Finding the biaxial strain in the (010) plane that gives Zr2SiGeO8 (Pmmm) a wanted band gap

Using PBEsol in Quantum ESPRESSO, we calculate the band gap of Zr2SiGeO8 (Pmmm) at several values of the biaxial strain in the (010) plane until it reaches 1.46 eV, within 0.01 eV. Calculations are available only at -1.5, -1, -0.5 and 0 %, so the answer has to be chosen from among these settings.

Starting at 0 %, the result is 1.40 eV. We started at one end of the available settings, and the value there is too low. Only the settings on the opposite side can help, so the next run uses −0.5 % and yields 1.46 eV. With this result inside the tolerance, the search is finished.